The task is to find the pressure at which the volume per atom of Be (hcp) reaches 7.49 Å³, within 0.02 Å³. PBEsol calculations in Quantum ESPRESSO 7.5 provide the answer. We can run calculations only at 0, 1.5, 3, 4.5 and 6 GPa.

The first run, at 1.5 GPa, gives 7.74 Å³. The current result is too high, and pressure lowers the volume per atom. The search therefore tries 3 GPa next and obtains 7.65 Å³. A straight line through the last two runs reaches the target at about 5.7 GPa. The nearest available setting is 6 GPa, which gives 7.49 Å³. This lies within the tolerance around the target of 7.49 Å³, so the search stops after three runs.